This search examines 13 crystals of space group Immm for a degree of spin polarisation near the Fermi level of 72 %, with a tolerance of 3 %. Each candidate is calculated individually with r2SCAN, using VASP. The crystal structures used in these calculations had previously been relaxed with PBEsol.

The mean atomic mass of each candidate is already known and is listed below.

```
candidate	mean atomic mass (u)
Ti2CrN3	31.63
Mn3C4	30.41
MnFe2Co	56.39
Co2Pd	74.76
Co4Ni	58.89
Ni2Pt	104.16
BaY2MnO5	50.01
Mn3Al4	38.96
CoCuAg2Sn2	95.94
Fe3Co	56.62
Mn3B4	29.72
Zr2Ti2CrN5	40.02
Co2NiCu2	60.73
```

The choice of candidates is guided by earlier results for crystals of space group Immm, in which a higher mean atomic mass mostly accompanies a higher degree of spin polarisation near the Fermi level.

For Fe3Co, the first candidate, the degree of spin polarisation near the Fermi level comes out as 29 %.

This is too low, so a crystal with a higher mean atomic mass is taken next. The choice is CoCuAg2Sn2, with a mean atomic mass of 95.94 u, and it gives 35 %.

As the result falls short of the target, the next candidate should have a higher mean atomic mass. Ni2Pt, at 104.16 u, is chosen and yields 75 %.

It is thus the crystal that was sought, and the search ends here.